## Finding the biaxial strain in the (001) plane that gives CuAg2Sn (Pmn2_1) a chosen density

The question is at which biaxial strain in the (001) plane the density of CuAg2Sn (Pmn2_1) reaches 9.934 g/cm³, within 0.007 g/cm³. We answer it with PBEsol calculations in VASP. Each run must use one of the settings -3.6, -2.4, -1.2 and 0 %. Other settings are not available.

We begin with 0 %, which yields 9.849 g/cm³. Known from physics: stretching a crystal usually lowers its density. With the current value too low, the search moves to -2.4 % and obtains 9.952 g/cm³. Since the results at -2.4 % and 0 % bracket the target, the next run is at -1.2 %, in between. Result: 9.932 g/cm³. This lies within the tolerance around the target of 9.934 g/cm³, so the search ends after three runs. An interpolation between the runs places the exact value of 9.934 g/cm³ at about -1.32 %.